Among 11 crystals that contain germanium, the one with a maximum zone-centre phonon frequency without LO shift of 208 cm⁻¹ is to be found, to within 30 cm⁻¹. The candidates are calculated one at a time in UPET 0.3.1 with PET-MAD-S 1.6. Earlier calculations have provided the volume per atom of all candidates. They are collected in the following table.

```
candidate     structure  volume per atom (Å³)
GeSn2N4          P2_1/m                  15.3
Li4Cu3Au3Ge2         Cm                  16.1
Ru2SiGe            P2_1                  13.8
Ge5Te3S2         I4/mmm                  24.3
Si2GeSnC2         I-4m2                  15.3
Ge3N4            P6_3/m                  12.3
Zr2Ge2PI           P4mm                  21.6
W3Si5Ge              Cm                  13.6
Sr4CdHgGe2         R-3m                  30.1
GeSn5N8             I-4                  14.4
W2SiGeO8           C2/m                   9.7
```

Earlier results for crystals that contain germanium show that those with a larger volume per atom mostly have a lower maximum zone-centre phonon frequency without LO shift. This is used to guide the choice of the next candidate. The first candidate is Sr4CdHgGe2, for which a maximum zone-centre phonon frequency without LO shift of 123 cm⁻¹ is obtained. The value is too low. The next candidate is therefore Zr2Ge2PI, whose volume per atom of 21.6 Å³ is smaller, and 263 cm⁻¹ is found for it. From the last two results, a straight line suggests a volume per atom of about 24.9 Å³. The candidate closest to this is Ge5Te3S2, with 24.3 Å³, and a value of 221 cm⁻¹ is found. The crystal that was sought has thus been found.